# Adjusting the minimum direct gap of InAs (zinc blende) by thickness of a film with (110) faces

The question for InAs (zinc blende) is at which thickness of a film with (110) faces its minimum direct gap reaches 0.574 eV, within 0.020 eV. We answer it with PBE+D3(BJ) calculations in SIESTA 5.4.2. Before these calculations, the structures were relaxed with a different method, PBE. Runs exist for 6.6, 8.8, 10.9 and 13.1 Å and for no other settings, so the question has to be answered on this grid.

A first calculation at 6.6 Å yields 0.938 eV. Since the first run, made at the end of the range, gave a value that was too high, every setting that could lower it lies on the same side. We take 8.8 Å next and find 0.890 eV.

We continue in the same direction to 10.9 Å, since the last step did not go far enough, and obtain 0.668 eV. That step was not large enough, although the direction was correct. At 13.1 Å, further along, the result is 0.579 eV. The result therefore meets the target of 0.574 eV within the tolerance, and we end the search.